### Finding the strain along [0001] under uniaxial stress that gives Bi7Sb (R3m) the density we want

The question here is simple: which strain along [0001] under uniaxial stress gives Bi7Sb (R3m) a density of 9.011 g/cm³, to within 0.005 g/cm³? We answer it step by step with MACE-MPA-0 calculations in MACE. Runs are possible at -2, -1, 0, +1 and +2 %, and at no other settings in between or beyond these.

We begin at -2 %, which gives 9.059 g/cm³. With the value currently too high, we can use the fact that stretching a crystal usually lowers its density. This points us to -1 %, which gives 9.032 g/cm³. The last two runs define a straight line, which crosses the target near -0.2 %. The closest setting on offer is 0 %. It gives 9.010 g/cm³. This is near enough to 9.011 g/cm³, so we stop after three runs.